The question is which of 14 crystals that contain tin comes within 0.04 Å of a mean nearest-neighbour distance of 2.52 Å. Calculations with vdW-DF-cx in SIESTA check one candidate at a time.

The mean atomic mass of every candidate is already known:

| candidate | mean atomic mass (u) |
|---|---|
| SnBN2Cl (I-4m2) | 38.60 |
| Si3GeSnC3 (R3m) | 38.95 |
| HfCd2SnO6 (C2/m) | 61.80 |
| GeSnO2 (P4mm) | 55.83 |
| SiSnC2 (P-4m2) | 42.70 |
| Sr2TiSnO6 (P4/mmm) | 43.78 |
| Sn2TeSe (R-3m) | 111.00 |
| Ge2SnTe3 (Immm) | 107.80 |
| ZrTiSn2S8 (P2/m) | 52.75 |
| AuPdSn2 (P-3m1) | 135.20 |
| ZnSnS2 (P4mm) | 62.05 |
| KLaSn2O6 (P4/mmm) | 51.14 |
| CuAu2Sn (Pmm2) | 144.05 |
| SnF4 (C2/c) | 38.94 |

Earlier results for crystals that contain tin show a trend: the mean atomic masses and mean nearest-neighbour distances mostly rise together. This trend steers the choice of the next candidate. The search begins with AuPdSn2, whose mean nearest-neighbour distance is 2.78 Å. The value is too high. Next comes Sn2TeSe, with a lower mean atomic mass of 111.00 u, and it gives 3.06 Å. For Sn2TeSe, the value moves the wrong way. The mean atomic mass alone does not settle the outcome. Since the value is too high, we choose HfCd2SnO6, whose mean atomic mass is lower at 61.80 u. Its result is 2.10 Å. Since the value is too low, we choose Ge2SnTe3, whose mean atomic mass is higher at 107.80 u. Its result is 3.01 Å. The result exceeds the target. We move to a lower mean atomic mass and pick ZnSnS2 (62.05 u), which gives 2.53 Å. The result matches the target of 2.52 Å within the tolerance. This is the crystal the search looks for.